This entry records a search for the share of Si replaced by Ge at which Si (diamond) attains a shear modulus of 51 GPa to within 1 GPa, using PET-OMAD-S in UPET. Calculations for this entry are available only at 0, 37.5, 50, 87.5 and 100 %.

Starting at 37.5 %, the calculation gives 47 GPa.

This is too low, and since a single run does not show which way to go, a second one is made at 0 %, giving 51 GPa. The value is close enough to the target of 51 GPa, which ends the search after two runs.